Locating a required Fermi velocity among crystals of space group P6/mmm

Target: a Fermi velocity of 8.86 ×10⁵ m/s ± 0.20 ×10⁵ m/s. Candidates: 8 crystals of space group P6/mmm. Method: r2SCAN+D3(BJ), the unnamed code, one candidate per run.

Values of mean nearest-neighbour distance from earlier calculations are given for all candidates in the table below.

```
candidate,mean nearest-neighbour distance (Å)
ThAg2,2.949
ScC2,1.882
ScB2,2.044
NbC2,2.019
NbP2,2.517
ScP2,2.515
NbB2,2.000
NbAl2,2.642
```

Earlier results for crystals of space group P6/mmm show that those with a larger mean nearest-neighbour distance mostly have a lower Fermi velocity. This guides the choice of candidates.

First to be calculated is ThAg2, with 4.64 ×10⁵ m/s. Since the value lies below the target, NbB2 is chosen for its smaller mean nearest-neighbour distance of 2.000 Å. Its result is 8.71 ×10⁵ m/s. The result matches the target of 8.86 ×10⁵ m/s, so this crystal is the one looked for, found after two runs.